For SiO2 (P3_121), we look for the biaxial strain in the (0001) plane that gives a volume per atom of 12.9 Å³ within 0.1 Å³, using PBEsol calculations in VASP. We restrict the calculations to the settings -1.5, 0, +1.5 and +3 %, since the setup admits no others.

We begin with a run at +3 %. It gives 13.6 Å³. The current value is too high. Since stretching a crystal usually gives it more volume, the search moves to +1.5 %, which gives 13.3 Å³. The last two runs define a line that meets the target at roughly −0.5 %. We take the nearest setting, 0 %, and get 12.9 Å³. The result meets the target of 12.9 Å³ within the tolerance, so the search stops here.